Which of 10 crystals that contain nitrogen has an effective electron mass of 0.88 mₑ, within 0.03 mₑ? We calculate the effective electron mass for one candidate at a time with HSE06 in the unnamed plane-wave code.

The table below lists the minimum direct gap of each candidate from earlier calculations.

| candidate | structure | minimum direct gap (eV) |
|---|---|---|
| MgCN2 | R-3m | 5.9 |
| HfCdN2 | I4_1/amd | 2.7 |
| Hf2CN4 | P-3m1 | 3.8 |
| MgSn3C4N8 | R-3m | 2.7 |
| MgWN2 | P6_3/mmc | 2.4 |
| ZnWN2 | P6_3/mmc | 2.4 |
| CaHfN2 | I4_1/amd | 1.1 |
| Sc2TaN3O | Immm | 1.1 |
| AsNO | I2_12_12_1 | 4.7 |
| HfCdN2 | P3m1 | 2.2 |

For crystals that contain nitrogen, earlier results link a larger minimum direct gap to a larger effective electron mass in most cases. The choice of candidates follows this rule. For ZnWN2, the first candidate, the calculation gives 0.44 mₑ. Since the value is below the target, the next choice is MgCN2, whose minimum direct gap is larger at 5.9 eV. The result is 0.86 mₑ. With this result the target of 0.88 mₑ is met, and the search among the crystals is complete.